## Finding the biaxial strain in the (110) plane that gives FeNi (P4/mmm) a chosen density

The biaxial strain in the (110) plane is varied for FeNi (P4/mmm). The aim is a density of 8.777 g/cm³, with a tolerance of 0.008 g/cm³. The unnamed code computes each run with PBEsol. The search is limited to the settings 0, +1, +2 and +3 %.

The search begins at +2 %. This gives 8.731 g/cm³.
The value so far is too low. We know that stretching a crystal usually lowers its density. The next setting is therefore 0 %. It gives 8.841 g/cm³.
From the last two runs, a straight line gives about +1.2 %. We take +1 %, the nearest setting. It returns 8.782 g/cm³.
This is within the tolerance. The search ends.